The question here is which share of Al replaced by Ga gives Al2AsP (R3m) a density of 4.45 g/cm³, within 0.08 g/cm³. We calculate the density with PET-MAD-S 1.6, using UPET 0.3.1. Our runs are limited to the settings 0, 16.7, 66.7, 83.3 and 100 %.

We start at 0 % and obtain 3.06 g/cm³.

I start at one end of the range, and the result falls short. This leaves settings on one side only. With 66.7 %, the value becomes 4.17 g/cm³.

We fit a straight line to the last two runs and find the target at roughly 84 %. Running at 83.3 %, the nearest available setting, gives 4.46 g/cm³.

This meets the target of 4.45 g/cm³ within the tolerance, and the search finishes after three runs.